**Finding the thickness of a film with (0001) faces at which Zr (P6/mmm) reaches a target density of states near the Fermi level**

Question: what thickness of a film with (0001) faces gives Zr (P6/mmm) a density of states near the Fermi level of 1.18 states/eV per atom, within 0.02 states/eV per atom? The runs below use r2SCAN as implemented in GPAW. All calculations start from structures relaxed with PBE. The settings I can compute are limited to 5.2, 8.4, 11.5 and 14.7 Å.

I start at 14.7 Å and obtain 0.95 states/eV per atom. My first run used the setting at one end of the range, and its result came out too low. That leaves only settings on one side, so I ran 11.5 Å next, which gives 0.96 states/eV per atom. Since the last step helped but did not suffice, I go further, to 8.4 Å, and obtain 1.19 states/eV per atom. This meets the target within the tolerance, which ends the search after three runs.